We look for a crystal with a maximum gap near the Fermi level of 0.55 eV, allowing 0.07 eV. There are 13 candidates, all point defects in crystals that contain scandium. The calculations use r2SCAN in VASP 6.6.1, one candidate at a time.

Earlier calculations give the distance to the site's neighbours of each candidate. The table lists them.

```
candidate,crystal structure,defect,mean distance to neighbours (Å)
Sc3In2N5,C2/m,"C-doped, cell of 30 atoms",2.29
ScInN2,P3m1,"Ge-doped, cell of 36 atoms",1.90
Sc2Ni2BiSb,R3m,"Co-doped, cell of 24 atoms",2.63
Y3Sc2InN6,P2/m,"Ca-doped, cell of 24 atoms",2.48
Ba2ScNbO6,Fm-3m,"Hf-doped, cell of 40 atoms",2.07
ScAl2GaO6,Imm2,"N-doped, cell of 40 atoms",1.99
Sc3AlN4,R-3m,"Sn-doped, cell of 32 atoms",2.19
ScAlInN3,P3m1,"Ga-doped, cell of 24 atoms",2.16
YSc3Al2N6,Cm,5.56% C,2.32
Y2Sc5InN8,Cmmm,16.7% Zr,2.23
YSc6N7,C2/m,14.3% S,2.51
Sc3InN4,I4/mmm,6.25% C,2.29
Sc2AlN3,I4/mmm,6.67% Se,2.50
```

Among point defects in crystals that contain scandium, earlier results link distance to the site's neighbours and maximum gap near the Fermi level. A larger distance to the site's neighbours mostly means a smaller maximum gap near the Fermi level. We pick candidates on that basis. We begin with N-doped ScAl2GaO6 and get 2.27 eV. The value is too high. A larger distance to the site's neighbours should help, so we try Ca-doped Y3Sc2InN6 (2.48 Å). It gives 1.18 eV. This is too high, so we need a larger distance to the site's neighbours. Co-doped Sc2Ni2BiSb has 2.63 Å. Its result is 0.28 eV. The last two results give a straight line. The target lies at a distance to the site's neighbours of about 2.58 Å. Of the candidates left, YSc6N7 with 14.3% S is closest (2.51 Å). It gives 0.50 eV. This meets the target. YSc6N7 with 14.3% S has 0.50 eV.